At which pressure does the density of TaV2 (cubic Laves) reach 10.542 g/cm³, within 0.020 g/cm³? Calculations with SevenNet-l3i5 in SevenNet answer this. Only the settings 0, 2, 4 and 6 GPa are available for runs.

The search starts at 0 GPa with a result of 10.328 g/cm³. It is known that pressure raises the density. As the value so far is too low, 2 GPa is chosen next and yields 10.432 g/cm³.

The linear estimate from the last two runs is about 4.1 GPa. The next run uses the nearest available setting, 4 GPa, and gives 10.535 g/cm³. This is within the tolerance, so the search ends.